# SrLi2SnS4 (I-42m): density against pressure

Task: find the pressure at which the density of SrLi2SnS4 (I-42m) reaches 3.44 g/cm³, within 0.01 g/cm³. Calculations with r2SCAN in the unnamed code. Runs are available only at 0, 1, 2 and 3 GPa.

Run 1, at 0 GPa: 3.23 g/cm³. Because pressure raises the density, a value that is too low calls for a step toward 2 GPa. Run at 2 GPa: 3.38 g/cm³.

A line through the last two results gives about 2.8 GPa. Nearest setting is 3 GPa, result 3.44 g/cm³. The result is close enough to 3.44 g/cm³. Search ends.

Run list, in order of execution:

| pressure (GPa) | density (g/cm³) |
|---|---|
| 0 | 3.23 |
| 2 | 3.38 |
| 3 | 3.44 |